This section records a search for the pressure at which the volume per atom of Co7SiGe (P3m1) equals 10.69 Å³ to within 0.02 Å³. All runs used PBE in VASP. Calculations are possible at 0, 3, 6 and 9 GPa only, and at no other setting.

The first run, at 0 GPa, gives 11.14 Å³.
So far the value is too high. Since pressure lowers the volume per atom, I moved to 6 GPa, which gives 10.83 Å³.
A straight line through the two latest runs points to about 8.7 GPa. The nearest available setting is 9 GPa, where I obtained 10.69 Å³.
With this result the search is finished, after three runs in total.